Tuning the volume per atom of SnO2 (I4_1/amd) by biaxial strain in the (100) plane

For SnO2 (I4_1/amd), we look for the biaxial strain in the (100) plane that gives a volume per atom of 12.6 Å³ within 0.1 Å³, using rigid-ion Morse calculations in LAMMPS 22 Jul 2025. The setup permits runs at -4.5, -3, -1.5 and 0 %. No intermediate or further settings enter the calculation.

We begin with a run at 0 %. It gives 13.2 Å³. The current value is too high. Since stretching a crystal usually gives it more volume, the search moves to -3 %, which gives 12.6 Å³. At -3 % the value is 12.6 Å³, close enough to 12.6 Å³. The search takes two runs.